### Finding the shear strain between [110] and [001] that gives BeTe (zinc blende) the wanted mean nearest-neighbour distance

At which shear strain between [110] and [001] does the mean nearest-neighbour distance of BeTe (zinc blende) reach 2.4244 Å, within 0.0020 Å? We answer this with HSE06 calculations in the unnamed code. We pick the answer from 0, +2.25, +4.5 and +6.75 %, because those are the only settings we can run.

At 0 %, the first calculation yields 2.4378 Å.

We begin at the edge of the range and get a value that is too high. This leaves one direction open, so we continue with +2.25 % and obtain 2.4242 Å. This meets the target of 2.4244 Å within the tolerance, which ends the search after two runs.